## Finding the strain along [0001] under uniaxial stress that gives TaMoTe2S2 (P-6m2) a chosen transverse strain

We want to find the strain along [0001] under uniaxial stress at which the transverse strain of TaMoTe2S2 (P-6m2) comes to -0.17 %, to within 0.02 %, and use vdW-DF-cx calculations in SIESTA for this purpose. It is worth keeping in mind that the runs are limited to a fixed set of settings, namely -1.6, -0.8, +0.8 and +1.6 %.

A first calculation at -1.6 % yields 0.19 %. As a crystal that is stretched in one direction usually shrinks across it, and the present value is too high, the search moves towards +0.8 %. With this setting we obtain -0.08 %. A linear estimate based on the last two runs places the target at roughly +1.60 %. At +1.6 %, the closest setting we can use, the result is -0.16 %. This agrees with the target within the tolerance, which concludes the search.

The table below lists every run described above, in the order in which it was made.

| strain (%) | transverse strain (%) |
|---|---|
| -1.6 | 0.19 |
| 0.8 | -0.08 |
| 1.6 | -0.16 |